### Finding the biaxial strain in the (0001) plane that gives Al2O3 (R-3c) a specified maximum zone-centre phonon frequency without LO shift

For Al2O3 (R-3c), the biaxial strain in the (0001) plane is sought at which the maximum zone-centre phonon frequency without LO shift equals 773 cm⁻¹ within a tolerance of 2 cm⁻¹. The calculations are done with r2SCAN in VASP. Only the settings -2.25, -1.5, -0.75 and 0 % are available for the runs.

The first run, at -1.5 %, gives 784 cm⁻¹.

The result lies above the target, and one run alone does not indicate the direction of change. A second run at 0 % gives 762 cm⁻¹.

Drawing a straight line through the last two points puts the target near -0.75 %. The next run is therefore made at -0.75 %, the nearest available setting, and gives 773 cm⁻¹.

This lies within the tolerance of the target value, and no further runs are needed.